Tuning Al4CoNi3 (R-3m) to a wanted density by varying the biaxial strain in the (0001) plane

The question is at which biaxial strain in the (0001) plane the density of Al4CoNi3 (R-3m) reaches 5.8 g/cm³, within 0.1 g/cm³. I answered it with PBEsol calculations in VASP. Only the following settings are available for the runs: -1.5, 0, +1.5 and +3 %.

At +1.5 % the result is 6.0 g/cm³.

At this point the result is too high. The physics helps here: stretching a crystal usually lowers its density. So +3 % is the sensible next step, and it returns 5.8 g/cm³.

The result is within the tolerance around the target, which ends the search after two runs.